Using TPSS in VASP, we went through 13 crystals that contain gallium one candidate at a time, looking for one with a band gap of 0.77 eV, within 0.10 eV. Structural relaxation was carried out separately, with r2SCAN, ahead of these calculations.

The mean atomic mass of each candidate is already available, as the following table shows.

```
candidate     structure  mean atomic mass (u)
Rb2GaTlCl6       P4/mmm                  65.8
Cr2Ga            I4/mmm                  57.9
Ga4Sb3As             Cm                  89.9
Al2Ga3Sb5            C2                  87.2
SrGaGe            P-6m2                  76.7
YGaO3          P6_3/mmc                  41.3
Ga2CuAuSe4          I-4                  89.5
GaAl3As4             Cc                  56.3
Al2Ga2SbAs2P         C2                  62.0
GaAlN2           Pca2_1                  31.2
ZnGa2GeN4         I-42m                  41.7
AlGa2InP4         P-42m                  50.6
ScGa5N6            P3m1                  39.8
```

Earlier results for crystals that contain gallium show that those with a higher mean atomic mass mostly have a smaller band gap, and we use this to guide the choice among them.

Calculating Ga4Sb3As first, we find a band gap of 0.00 eV.

Being below the target, this calls for a candidate with a lower mean atomic mass. SrGaGe, at 76.7 u, gives 0.00 eV.

The value lies below the target, so we move to Al2Ga2SbAs2P, whose lower mean atomic mass of 62.0 u should help. It gives 0.84 eV.

This is close enough to 0.77 eV to satisfy the tolerance, and we take this crystal as the result.